Runs with PBE in VASP were carried out on MgTi11Si8 (P4/m) to find the biaxial strain in the (001) plane that gives a strain normal to the plane of 0.70 %, within 0.20 %. The runs are limited to -1.6, -0.8, +0.8 and +1.6 %, and no other settings can be calculated.

A first run was made at −1.6 %, giving 1.71 %. With the value so far being too high, the search is moved towards +0.8 %, because a crystal that is stretched in a plane usually gets thinner across it. This run gives −0.80 %. A linear estimate from the last two runs places the target near −0.63 %. The closest available setting is −0.8 %, where 0.82 % was obtained. The result lies within the tolerance of the target, and no further runs are made. In total, three runs were required.